The lattice parameter a of Si2Ge2Sn (R3m) as a function of pressure: locating a target value

At what pressure does the lattice parameter a of Si2Ge2Sn (R3m) reach 4.1064 Å, to within 0.0040 Å? We answer this with GFN1-xTB calculations in tblite. Calculations are available only at 0, 1, 2 and 4 GPa, so the answer has to be one of these settings.

We begin at 0 GPa and obtain 4.1479 Å. Because pressure usually shortens the lattice parameters and the current value is too high, the search moves to 2 GPa. The result there is 4.1086 Å. The result is therefore acceptable and no further runs are needed.